## Finding the pressure that gives NbW2MoSe8 (Imm2) the wanted mean nearest-neighbour distance

Using PBE+D3(BJ) in VASP 6.6.1, I vary the pressure until the mean nearest-neighbour distance of NbW2MoSe8 (Imm2) is 2.5267 Å to within 0.0010 Å. My runs have to be done at one of 0, 1.5, 3 and 4.5 GPa.

Run 1 at 0 GPa: 2.5420 Å. Result is too high. From physics, pressure usually brings the atoms closer together. Next I ran 1.5 GPa, and it gave 2.5356 Å. The last two runs, joined by a straight line, point to about 3.6 GPa. The closest I can take is 3 GPa, which gives 2.5297 Å. Right direction, not far enough. Next is 4.5 GPa, further on, which gives 2.5241 Å. I have to stop without a match. The target of 2.5267 Å falls between the results for 3 GPa and 4.5 GPa, and no setting lies between those two. Neither result is close enough. 4.5 GPa comes nearest, at 2.5241 Å. Interpolating linearly, the target would be reached at about 3.8 GPa.